We have 14 crystals that contain zinc and want the one whose effective electron mass is 0.236 mₑ, give or take 0.020 mₑ. Using PBEsol in VASP, we compute the effective electron mass candidate by candidate.

For reference, these are the band gaps of the candidates from earlier calculations.

<table>
<tr><th>candidate</th><th>structure</th><th>band gap (eV)</th></tr>
<tr><td>ZnCu2SiSeS3</td><td>Cm</td><td>1.0</td></tr>
<tr><td>MgZn7Se8</td><td>Pm</td><td>1.4</td></tr>
<tr><td>Mg3ZnSO3</td><td>Amm2</td><td>1.1</td></tr>
<tr><td>MgZn2O3</td><td>I4/mmm</td><td>1.5</td></tr>
<tr><td>Zn7Se2S5</td><td>R3m</td><td>1.4</td></tr>
<tr><td>ZnBeO2</td><td>I-42d</td><td>2.7</td></tr>
<tr><td>ZnCd5Se4S2</td><td>R3</td><td>0.8</td></tr>
<tr><td>Zn3Ga2O6</td><td>R3m</td><td>0.9</td></tr>
<tr><td>Mg2Zn3SeS4</td><td>I-4m2</td><td>2.3</td></tr>
<tr><td>Zn5CdW2N8</td><td>P1</td><td>2.2</td></tr>
<tr><td>ZnSn2O3</td><td>C2/m</td><td>1.3</td></tr>
<tr><td>MgZn4CdO6</td><td>P2/m</td><td>0.6</td></tr>
<tr><td>MgSc4ZnO8</td><td>F-43m</td><td>3.5</td></tr>
<tr><td>K2Zn6O7</td><td>P4_2/mnm</td><td>0.8</td></tr>
</table>

The choice is guided by earlier results for crystals that contain zinc, in which those with a larger band gap mostly have a larger effective electron mass.

1. The first candidate, MgSc4ZnO8, comes out at 0.557 mₑ.
2. Too high, so we move to a smaller band gap and try Zn5CdW2N8 (2.2 eV), which gives 0.770 mₑ.
3. The result for Zn5CdW2N8 moved away from the target, against the rule of thumb, so the band gap is not all that counts. We carry on with the search. Since the result is above the target, we pick MgZn4CdO6, with a smaller band gap of 0.6 eV. Result: 0.184 mₑ.
4. Since the result is below the target, we pick ZnCd5Se4S2, with a larger band gap of 0.8 eV. Result: 0.079 mₑ.
5. Contrary to the tendency, the result for ZnCd5Se4S2 moves away from the target. Other factors besides the band gap matter, and we go on. Since the result is below the target, we pick MgZn2O3, with a larger band gap of 1.5 eV. Result: 0.226 mₑ.

That is within the tolerance, so the search is over.